## The maximum zone-centre phonon frequency without LO shift of crystals of two elements compared with a target value

A crystal with a maximum zone-centre phonon frequency without LO shift of 174 cm⁻¹, to within 20 cm⁻¹, is to be found among 11 crystals of two elements. Each candidate is calculated in turn with PBEsol in CP2K.

The following table lists the candidates together with their bulk modulus, taken from earlier calculations.

```
candidate,bulk modulus (GPa)
LuAl2 (cubic Laves),88
NiSi2 (fluorite),157
CuBr (zinc blende),55
ScN (rock salt),210
MnAu (CsCl type),134
WN (NiAs type),410
GaN (wurtzite),185
Al2Pt (antifluorite),137
Ge3Pb (Cm),48
ZnAg (CsCl type),117
PdSn2 (fluorite),84
```

Earlier results for crystals of two elements show that those with a higher bulk modulus mostly have a higher maximum zone-centre phonon frequency without LO shift. This was used to guide the choice of candidates.

CuBr is calculated first. A maximum zone-centre phonon frequency without LO shift of 146 cm⁻¹ is obtained.

Since the value is too low, a candidate with a higher bulk modulus is chosen. PdSn2 (84 GPa) gives 135 cm⁻¹.

Contrary to the rule of thumb, PdSn2 lies further from the target. The bulk modulus alone therefore does not decide the result, and the search goes on. A crystal with a higher bulk modulus is required, as the last value is too low. ZnAg, whose bulk modulus is 117 GPa, yields 166 cm⁻¹.

The target of 174 cm⁻¹ is matched within the tolerance by this crystal, and the search was closed after three runs.